We calculate the Poisson's ratio of GaCuO2 (R-3m) with PET-OMAD-S in UPET 0.3.1 at several values of the pressure, and stop when it reaches 0.397 within 0.003. At present the workflow accepts just the settings 0, 5, 10, 15 and 20 GPa.

Our first run uses 20 GPa and returns 0.412. At the outermost setting the first run gives a value that is too high. The remaining candidates all lie on one side, and the next run, with 10 GPa, gives 0.382.

A linear estimate from the last two runs puts the target near 15.0 GPa. We run the nearest available setting, 15 GPa, and get 0.398. That meets the tolerance, and the search for 0.397 ends here.